### Finding a crystal with a set effective electron mass among crystals that contain aluminium

Which of 14 crystals that contain aluminium has an effective electron mass of 0.305 mₑ, within 0.010 mₑ? The search answers this by calculating one candidate at a time with LDA in SIESTA 5.4.2.

The band gap of each candidate is known from earlier calculations. The table lists these values.

| candidate | structure | band gap (eV) |
|---|---|---|
| AlGa6InAs8 | Pm | 0.395 |
| ScAlIn2O6 | R3 | 2.900 |
| AlGaIn2P4 | R3m | 0.837 |
| YAl3O6 | R3 | 5.221 |
| Al2CS | I-42d | 1.529 |
| Al2CuAgS4 | I-4 | 1.954 |
| ZnAlCdAgS4 | I-4 | 1.670 |
| Al3GaO6 | R3 | 5.040 |
| Al2GaInO6 | P-3m1 | 2.782 |
| AlB2PN2 | I-4m2 | 0.890 |
| Al2AsP | R3m | 1.278 |
| Al3Ga3Sb4As2 | C222 | 0.628 |
| AlIn3Se4 | Cm | 0.495 |
| AlGaIn2As2P2 | P1 | 0.602 |

The choice of candidates is guided by earlier results. For crystals that contain aluminium, those with a larger band gap mostly have a larger effective electron mass.

1. The first run is for Al2CuAgS4. It gives 0.201 mₑ.
2. This is below the target. The next crystal is ScAlIn2O6, whose band gap of 2.900 eV is larger. It gives 0.344 mₑ.
3. A linear estimate gives about 2.642 eV for the band gap. Among the remaining crystals, Al2GaInO6 at 2.782 eV is nearest. It gives 0.303 mₑ.

This is within the tolerance. This crystal is the one sought.